Calculations with LDA in SIESTA, made for one candidate at a time, are used to identify which of 9 crystals of two elements has a density of 8.32 g/cm³, within 0.40 g/cm³.

Each candidate's mean atomic mass, known beforehand, is given in the following table.

| candidate | structure | mean atomic mass (u) |
|---|---|---|
| BSb | P-6m2 | 66.28 |
| WMo | Cmmm | 139.90 |
| LiAl7 | P-6m2 | 24.48 |
| ZrSe2 | CdI2 type | 83.06 |
| Cu2Pt | Immm | 107.39 |
| NbS2 | rutile | 52.34 |
| PtSn | NiAs type | 156.90 |
| Co2Ge | P6_3/mmc | 63.50 |
| NiCu | CsCl type | 61.12 |

Previous results show a trend within crystals of two elements: a higher mean atomic mass mostly goes with a higher density. The search uses this to choose.

Calculation begins with BSb, which gives 5.06 g/cm³. Since the result falls short of the target, the next candidate is Cu2Pt, with a higher mean atomic mass of 107.39 u. Its result is 14.48 g/cm³. From a straight line through the two latest points, a mean atomic mass of about 80.51 u is expected to meet the target. Next comes ZrSe2, whose mean atomic mass of 83.06 u is the closest available, with a result of 5.81 g/cm³. The search ended without a match. Based on the results gathered and the rule that guided the search, the wanted crystal was expected to have a mean atomic mass between 83.06 u and 107.39 u, yet none of the untried candidates fell within that range. The closest result was that of ZrSe2, at 5.81 g/cm³.